Finding the biaxial strain in the (001) plane at which LiInO2 (I4_1/amd) reaches a target minimum direct gap

In this protocol the biaxial strain in the (001) plane is varied until the minimum direct gap of LiInO2 (I4_1/amd), calculated with WC in FLEUR, matches 2.50 eV within 0.01 eV. Before these calculations, the crystal structures had been relaxed with PBEsol. Within the present set of calculations, the setting can take only the values -3, -1.5, 0, +1.5 and +3 %, and values in between are not accessible.

A first calculation at 0 % gives a value of 2.53 eV. The result lies above the target. One run alone does not reveal the direction in which to move, so we try -1.5 % next and obtain 2.55 eV. The previous step led in the wrong direction. We therefore continue at +3 %, on the opposite side, where the result is 2.36 eV. The results at 0 % and +3 % lie on opposite sides of the target. We therefore try +1.5 %, in between, and obtain 2.46 eV. The target of 2.50 eV is bracketed by the results for 0 % and +1.5 %, two neighbouring settings, but both remain outside the tolerance. Of the two, 0 % comes closest with 2.53 eV. Linear interpolation suggests that the target would be met at about +0.6 %.

Below, the runs are listed one by one in the order in which they were made.

| strain (%) | minimum direct gap (eV) |
|---|---|
| 0 | 2.53 |
| -1.5 | 2.55 |
| 3 | 2.36 |
| 1.5 | 2.46 |